We sought the share of Te replaced by Se at which the volume per atom of CdTe (zinc blende) reaches 32.44 Å³, within 0.30 Å³, using OFR2 calculations in VASP 6.6.1. Runs can be carried out only at 0, 25, 50, 75 and 100 %, with no intermediate settings.

A first calculation at 0 % gives a value of 34.23 Å³.

With the first run placed at one end of the range of settings and its result too high, all remaining candidates lie on a single side. Among them, 50 % comes next, and it gives 31.10 Å³.

From a straight line through the last two points, the target should lie at roughly 29 %. The run at 25 %, the nearest setting available, yields 32.63 Å³.

With this result inside the tolerance, the search stops, having taken three runs in total.